One by one, 11 crystals of four elements are calculated with SCAN in VASP, with the goal of finding an effective hole mass of 0.367 mₑ within 0.020 mₑ. The geometries were taken from an earlier relaxation with LDA.

Earlier calculations give the minimum direct gap of each candidate, as listed in the following table.

<table>
<tr><th>candidate</th><th>minimum direct gap (eV)</th></tr>
<tr><td>Cs2RbBiF6 (Fm-3m)</td><td>5.388</td></tr>
<tr><td>ScGaIn4N6 (P3m1)</td><td>0.692</td></tr>
<tr><td>RbPbI2Br (Pmmm)</td><td>2.383</td></tr>
<tr><td>Cs2InBiF6 (Fm-3m)</td><td>1.756</td></tr>
<tr><td>La2AlGaSe6 (C2/m)</td><td>0.604</td></tr>
<tr><td>Cd3HgTe2Se2 (Pmm2)</td><td>0.355</td></tr>
<tr><td>Hf2AgIrSn2 (R3m)</td><td>1.408</td></tr>
<tr><td>Cs2TlBiF6 (Fm-3m)</td><td>2.815</td></tr>
<tr><td>La2AlGaS6 (C2/m)</td><td>1.057</td></tr>
<tr><td>AlGaSbAs (P3m1)</td><td>0.675</td></tr>
<tr><td>Cs2AgBiF6 (Fm-3m)</td><td>3.720</td></tr>
</table>

Earlier results for crystals of four elements show that those with a larger minimum direct gap mostly have a larger effective hole mass. This trend guides the choice among the candidates.

A first calculation on AlGaSbAs yields 0.154 mₑ. That falls short of the target, which points to a larger minimum direct gap. The next candidate is Cs2InBiF6 (1.756 eV), and it yields 0.278 mₑ. Fitting a straight line to the last two results places the target at a minimum direct gap of about 2.532 eV. Among those left, RbPbI2Br with 2.383 eV comes closest, and the calculation returns 0.354 mₑ. That crystal meets the target within the tolerance, so the search concludes here, having taken three runs.